Calculations with Vashishta in LAMMPS 22 Jul 2025 are used to find the pressure that brings the mean nearest-neighbour distance of SiC (P6_3mc) to 1.859 Å, within 0.001 Å. Calculations are available only at the following settings: 0, 3, 6 and 9 GPa.

The first run, at 3 GPa, gives 1.874 Å. The result is too high, and because pressure usually brings the atoms closer together, the next setting is 6 GPa. It yields 1.866 Å.

Drawing a straight line through the last two results puts the target near 8.6 GPa. At 9 GPa, the nearest setting, the value is 1.859 Å. The result meets the target of 1.859 Å within the tolerance, so no further run is needed. The search took three runs.